### Finding the share of Cd replaced by Zn that gives CdTe (zinc blende) a desired lattice parameter a

For CdTe (zinc blende), the share of Cd replaced by Zn is sought at which its lattice parameter a comes to 6.494 Å, within 0.020 Å, by means of PBE calculations performed with GPAW 26.7.0. Calculations are available only at 0, 25, 50, 75 and 100 %, so the answer can be given only in terms of these settings.

The first run, at 100 %, gives 6.167 Å. The opening run used a setting at the limit of the range, and its value turned out to be too low. This left only one side of the range open, so the search moved on to 75 %, where the value was 6.274 Å. Drawing a straight line through the two most recent runs places the target at roughly 24 %, so the next run is made at the nearest available setting, 25 %, and gives 6.487 Å. At 25 %, the calculation gives 6.487 Å, which is close enough to 6.494 Å, and the search therefore stops after three runs.